## Finding the shear strain between [001] and [100] that gives CoNiSiGe (Pmc2_1) a target mean nearest-neighbour distance

Target: a mean nearest-neighbour distance of 2.2575 Å for CoNiSiGe (Pmc2_1), within 0.0005 Å. The shear strain between [001] and [100] is varied. Runs use LDA in VASP 6.6.1. Runs are available only at 0, +1.8, +3.6 and +5.4 %.

The search starts at 0 %. The result is 2.2634 Å.

First run: extreme setting, value too high. Remaining settings lie on one side. Run at +3.6 % gives 2.2576 Å. This is within the tolerance. The search ends.